Searching crystals of space group P4/mmm for a target electronic permittivity

Using PBE in VASP 6.6.1, we look through 13 crystals of space group P4/mmm one by one for an electronic permittivity of 2.9, within 0.2.

From previous calculations, the band gap of each candidate is as follows.

| candidate | band gap (eV) |
|---|---|
| CaPbF4 | 4.497 |
| BaSrF4 | 6.417 |
| NaLiH2 | 3.709 |
| CsKBr2 | 3.823 |
| BaSrTe2 | 1.689 |
| BaCaF4 | 6.254 |
| Mg2SeS | 2.119 |
| KTi2BiO6 | 1.809 |
| CsKF2 | 4.970 |
| MgZnO2 | 1.433 |
| Ba2InAgO4 | 1.201 |
| CaTi2SnO6 | 1.603 |
| CsKCl2 | 4.584 |

In earlier work on crystals of space group P4/mmm, the electronic permittivity has generally been lower where the band gap is larger, so we pick candidates with that in mind. We start with CsKF2, which gives 2.1. The result is too low. Choosing a smaller band gap, we take CaPbF4, whose band gap is 4.497 eV, and get 2.8. That matches the target of 2.9, and the search stops after two runs.